# Finding the strain along [001] under uniaxial stress at which ScAl2InN4 (I-4) reaches a given uniaxial stress

The target is a uniaxial stress of −0.99 GPa for ScAl2InN4 (I-4), with a tolerance of 0.20 GPa. The setting to be varied is the strain along [001] under uniaxial stress. All runs use r2SCAN in the unnamed code. The choice of setting is limited. A run can be made at -2.4, -1.2, +1.2 and +2.4 % only.

A first calculation at +2.4 % yields 2.67 GPa. So far the result is too high. It is known that more stretching needs more tensile stress. The search therefore moves to −1.2 %. The value there is −1.13 GPa. The result is close enough to −0.99 GPa. The search is complete after two runs.